A crystal with the wanted transverse speed of sound among crystals of four elements

Question: which of 12 crystals of four elements has a transverse speed of sound of 3.24 km/s, within 0.10 km/s? The transverse speed of sound is calculated for one candidate at a time, with PBE in the unnamed code.

Each candidate already has a calculated volume per atom. These are:

```
candidate           volume per atom (Å³)
ScAlIn2O6 (P-6m2)                 12.234
MgHgTeSe (P3m1)                   31.891
Ti2AlCuO6 (R3)                    10.050
CuAg3SO (R3m)                     20.585
Cd2AgCCl (P4/mmm)                 18.874
MgGeSn2O6 (R3)                    12.708
SrCaNb2O6 (P4/mmm)                13.206
In6Sb2AsP3 (P31m)                 30.119
Cs2NaMoF6 (Fm-3m)                 18.221
Y2ScAlO6 (P-6m2)                  12.891
HfTiNi2O6 (R3)                    10.858
GePb4Te2Se3 (Cm)                  31.279
```

Among crystals of four elements, a larger volume per atom mostly goes with a lower transverse speed of sound, according to earlier results. The choice follows this.

Run 1 is CuAg3SO. Result: 0.66 km/s. To bring the value up, HfTiNi2O6 is chosen (volume per atom 10.858 Å³, smaller). Result: 3.21 km/s. Match found. The search ends with this crystal.